At which biaxial strain in the (001) plane does the volume per atom of NbCr2Si6 (C222) reach 12.43 Å³, within 0.04 Å³? This is answered by calculations with PBEsol in VASP. Calculations are available only at the following settings: -2, -1, 0, +1 and +2 %.

The search starts at 0 %. The result there is 12.66 Å³.

So far the value is too high. It is known that stretching a crystal usually gives it more volume. The search therefore moves to −2 %, with the result 12.28 Å³.

A linear estimate gives about −1.2 %. The next run uses the nearest available setting, −1 %, and yields 12.46 Å³.

The result lies within the tolerance of the target value, and the search stops after three runs.